## Matching a chosen ionisation energy among films with (11-20) faces: a worked exercise

Our target is an ionisation energy of 5.771 eV, with a tolerance of 0.030 eV. The candidates are 12 films with (11-20) faces. We compute their ionisation energies one by one with r2SCAN+D4 in VASP 6.6.1. The geometries used here come from an earlier relaxation with PBE.

Before starting, we collect the band gap of each candidate. These results come from earlier calculations and appear in the table below.

\begin{tabular}{lrrr}
\hline
candidate & crystal structure & film & band gap (eV) \\
\hline
MgCd2Te3(11-20) & P3m1 & 9.3 Å & 2.124 \\
LiGaSe2(11-20) & – & 8 Å, Se at the surface & 1.719 \\
Cd2SeS(11-20) & P3m1 & 8.6 Å & 2.080 \\
Ga2InSb2As(11-20) & P3m1 & 8.8 Å & 0.990 \\
Cd5Se2S3(11-20) & R-3m & 4.0 Å & 1.391 \\
Al8BiSbAs4P2(11-20) & – & 8 Å, Bi at the surface & 1.169 \\
Mg3ZnO4(11-20) & P3m1 & 4.9 Å & 2.784 \\
Al4SbAs2P(11-20) & – & 8 Å, Sb at the surface & 1.220 \\
GaInSb2(11-20) & P3m1 & 4.5 Å & 1.547 \\
Li2Ga2TeSe3(11-20) & – & 8 Å, Te at the surface & 1.594 \\
GaInAsP(11-20) & P3m1 & 6.2 Å & 1.312 \\
HgCdSe2(11-20) & P3m1 & 4.4 Å & 2.013 \\
\hline
\end{tabular}

Earlier results give us a guide for films with (11-20) faces. The band gap and the ionisation energy mostly rise together in them. So a larger band gap points to a higher ionisation energy.

1. We start with Ga2InSb2As(11-20). The calculation gives 4.919 eV.
2. We are below the target. We therefore move to a larger band gap. The candidate MgCd2Te3(11-20) has 2.124 eV and gives 5.771 eV.

The tolerance is met. We have found the crystal after two runs.